### Steering the band gap of TaTlP2O8 (P-3m1) with the biaxial strain in the plane normal to [001]

The band gap of TaTlP2O8 (P-3m1) should come to 3.25 eV, within 0.01 eV. The question is which biaxial strain in the plane normal to [001] achieves this, and PBEsol calculations in the unnamed plane-wave code settle it. The calculations could be run only at -2.91, 0, +0.58 and +0.92 %.

At −2.91 %, the first calculation yields 3.36 eV. The first run sat at one end of the range of settings, and its result came out too high. That leaves settings on one side only. The next run, at 0 %, gives 3.29 eV.

By a linear estimate, the target lies near +1.66 %. The next run uses the closest setting, +0.92 %. It returns 3.21 eV. Drawing a straight line through the last two results points to about +0.46 %. The closest setting we can use is +0.58 %. It gives 3.24 eV. This meets the target closely enough, and the search ends.

All of the calculations described so far appear below. They are listed in the order they were run.

| strain (%) | band gap (eV) |
|---|---|
| −2.91 | 3.36 |
| 0 | 3.29 |
| 0.92 | 3.21 |
| 0.58 | 3.24 |